This entry tracks a search over share of Pb replaced by Sn for PbSe (rock salt). The target is a volume per atom of 27.7 Å³ within 0.1 Å³, and each run uses AM05 in VASP. Runs can be done at 0, 25, 50, 75 and 100 % only.

At 100 %, the first calculation returns 26.4 Å³. With the starting run at the edge of the range and its value too low, all remaining candidates lie on one side. Result for 50 %: 27.6 Å³. This meets the tolerance. Search finished.